The task is to find the biaxial strain in the (110) plane at which InSb (zinc blende) has a volume per atom of 37.391 Å³, to within 0.050 Å³. The volume per atom is calculated with SevenNet-l3i5 in SevenNet. Runs are possible at -1, 0, +1 and +2 % and at no other setting.

We start at 0 %. The result is 36.677 Å³.

It is known that stretching a crystal usually gives it more volume. Since the value so far is too low, this points the search toward +1 %, and that setting gives 37.033 Å³.

A linear estimate based on the last two runs gives about +2.0 %. Running at the nearest setting, +2 %, yields 37.407 Å³.

This is within the tolerance of the target, so the search ends here.

The runs described so far are summarised in the following table, in the order they were made.

| strain (%) | volume per atom (Å³) |
|---|---|
| 0 | 36.677 |
| 1 | 37.033 |
| 2 | 37.407 |